At what pressure does the density of Zn3Cu3S5O (P3m1) reach 4.66 g/cm³, within 0.01 g/cm³? We answer this with calculations using PBE+D3(BJ) in VASP. Only the following settings are available for runs: 0, 1, 2 and 3 GPa.

The first run, at 0 GPa, gives 4.47 g/cm³. At this stage the value is too low. Physics helps with the next step: pressure raises the density. We therefore choose 2 GPa, which gives 4.67 g/cm³. That is within the tolerance, and the search is complete. For the exact value of 4.66 g/cm³, interpolation between the runs gives a setting of about 1.90 GPa.